This search determines the pressure that brings the volume per atom of MgZnIn4O8 (F-43m) to 12.502 Å³ (tolerance 0.040 Å³). Each run is a PBE calculation in VASP. Runs are available only at 0, 3, 6 and 9 GPa.

The first run, at 0 GPa, gives 13.249 Å³. The result so far is too high. Since pressure lowers the volume per atom, the next run uses 6 GPa, which gives 12.715 Å³. From the last two runs, a straight line places the target at roughly 8.4 GPa, so the nearest available setting, 9 GPa, is run next and gives 12.488 Å³. The search is complete after three runs, since this value is within the tolerance.